The aim is to find, among 12 crystals that contain barium, a crystal whose minimum direct gap is 0.400 eV to within 0.100 eV. Candidates are calculated one after another using WC in PySCF. All calculations start from geometries previously relaxed with PBEsol.

Each candidate is listed below together with its known mean atomic mass.

| candidate | structure | mean atomic mass (u) |
|---|---|---|
| BaTeO3 | P2_1/m | 63 |
| Ba2CdAs2 | Cmc2_1 | 107 |
| BaSO3 | P2_1/m | 43 |
| BaO2 | I4/mmm | 56 |
| BaSeO3 | P2_1/m | 53 |
| BaTiO3 | P4mm | 47 |
| BaCaLi2As2 | P-3m1 | 57 |
| BaTe3 | P-42_1m | 130 |
| BaSrTi2O6 | Amm2 | 42 |
| BaZrO3 | cubic perovskite | 55 |
| BaS3 | P-42_1m | 58 |
| BaTiO3 | cubic perovskite | 47 |

Among crystals that contain barium, a higher mean atomic mass has in earlier results mostly gone together with a smaller minimum direct gap. The search makes use of this tendency. BaTiO3 (P4mm) is calculated first. Its minimum direct gap is 2.191 eV. Since the value exceeds the target, the next candidate has a higher mean atomic mass. This is Ba2CdAs2 (107 u), which yields 0.410 eV. This candidate satisfies the target within the tolerance, which completes the search after two runs.